The task is to find the biaxial strain in the (001) plane at which the electronic permittivity of SiS2 (Ibam) reaches 4.107, within 0.010. Each run is a PBE+D3(BJ) calculation in the unnamed plane-wave code. Calculations can be performed at 0, +0.8, +1.6 and +2.4 % only.

The search starts at 0 %, where the result is 4.275. With the first run at an end of the range and its value too high, only one direction is left to explore. The workflow continues with +1.6 %: 4.111. This is within the tolerance of the target, and the search ends after two runs.